Which biaxial strain in the (001) plane gives ScInCu2O4 (P2/m) an in-plane stress of 0.942 GPa, to within 0.200 GPa? PBE runs in VASP settle this. The accessible settings are limited to -1, -0.5, +0.5 and +1 %.

Starting at -0.5 %, the result is -0.929 GPa. +0.5 % is chosen next, because the value is too low and more stretching needs more tensile stress. It gives 0.902 GPa. The result is close enough to 0.942 GPa, and the search is complete after two runs.